Which of 15 crystals that contain molybdenum has a density of states near the Fermi level of 0.559 states/eV per atom, within 0.010 states/eV per atom? We calculate the density of states near the Fermi level one candidate at a time with AM05 in Elk 10.4.9. Structural relaxation was done beforehand, with r2SCAN. The table below gives the known mean atomic mass of every candidate.

```
candidate	mean atomic mass (u)
TiMoSi2Ge2 (F222)	58
ZrMo2 (cubic Laves)	94
MoSi2 (I4/mmm)	51
NbMo (Imm2)	94
TiMo2 (cubic Laves)	80
VMoSi2Ge2 (F222)	58
ZrMoS4 (Cmmm)	53
NbMo (Cmmm)	94
MoB2 (P6/mmm)	39
NbPtMo2 (P4/mmm)	120
NbMo (CsCl type)	94
NbMo (P2/m)	94
MoPbS4 (Cmmm)	72
NbMoSi2Ge2 (F222)	65
TaWMo2P4 (Amm2)	85
```

Earlier results for crystals that contain molybdenum point to a trend. A higher mean atomic mass mostly comes with a higher density of states near the Fermi level, so we pick candidates accordingly.

Candidate one: TaWMo2P4. Result: 0.396 states/eV per atom. The result is below the target, which points to a crystal with a higher mean atomic mass. For ZrMo2, with a mean atomic mass of 94 u, the value obtained is 0.561 states/eV per atom. ZrMo2 meets the target with 0.561 states/eV per atom, after two runs.